## Volume per atom among crystals of space group R-3m

Task: among 9 crystals of space group R-3m, find one with a volume per atom of 11.7 Å³, within 0.5 Å³. Each candidate is calculated in turn with WC in SIESTA.

Known values of the mean atomic mass for all candidates:

```
candidate  mean atomic mass (u)
HgSbSe2                   120.1
HgPSe2                     97.4
K4CdBi2                    98.1
NiCu2Ag                    73.4
Au2ClO3                    79.6
CuRhO2                     49.6
InAgO2                     63.7
Au2BrO3                    87.0
HgAsSe2                   108.4
```

Earlier results for crystals of space group R-3m help here. In these, the volume per atom is mostly larger when the mean atomic mass is higher. Start with HgPSe2. The result is 21.6 Å³. That is too high. So a crystal with a lower mean atomic mass is next: NiCu2Ag, with 73.4 u. It gives 12.5 Å³. Linear estimate for the mean atomic mass: about 71.3 u. Nearest remaining candidate: InAgO2, with 63.7 u. Result: 14.9 Å³. The result for InAgO2 moved away from the target. This goes against the rule of thumb. So the mean atomic mass is not all that counts. The search goes on. Being too high, the result points towards a lower mean atomic mass. The choice falls on CuRhO2 (49.6 u), which gives 11.6 Å³. This crystal matches the target. The search ends.